Problem: at which thickness of a film with (110) faces does the electron affinity of HgSe (zinc blende) reach 5.016 eV, within 0.050 eV? Calculations with PBEsol in VASP 6.6.1 answer this. Runs can be carried out at 4.3, 8.7, 13 and 17.4 Å and at no other setting.

At 17.4 Å, the first run yields 5.164 eV.

The first run used a setting at one end of the range, and its value was too high. Only settings on one side remain, so the next run uses 13 Å. It gives 5.025 eV.

The deviation from the target 5.016 eV is within the tolerance. The search ends here.